The target is a volume per atom of 11.79 Å³ for TiCrSiC (R3m), with a tolerance of 0.01 Å³. The setting to be varied is the strain along [0001] under uniaxial stress. All runs use r2SCAN in GPAW 26.7.0. Runs are possible at -4.5, -3, -1.5 and 0 %, and at no other setting.

The first setting is 0 %. It gives 11.84 Å³.

The current value is too high. We recall that stretching a crystal usually gives it more volume. This points to -1.5 % as the next setting, and the calculation gives 11.79 Å³.

This lies within the tolerance of the target, so the search ends.